### The pressure at which AlNi (CsCl type) reaches the target Debye temperature

This search looks for the pressure at which the Debye temperature of AlNi (CsCl type) equals 479.98 K, with a tolerance of 2.00 K. The calculations are done with PET-OMAD-S in UPET. Runs can be performed at 0, 2.5, 5 and 7.5 GPa and at no other settings.

Run one is made at 0 GPa and gives 467.79 K. A value too low at the extreme setting leaves settings on one side only. Of these, 2.5 GPa comes next. Its result is 480.60 K.

With the target at 479.98 K, the result falls within the tolerance. The search therefore stops. Interpolation between the runs gives about 2.38 GPa for a value of exactly 479.98 K.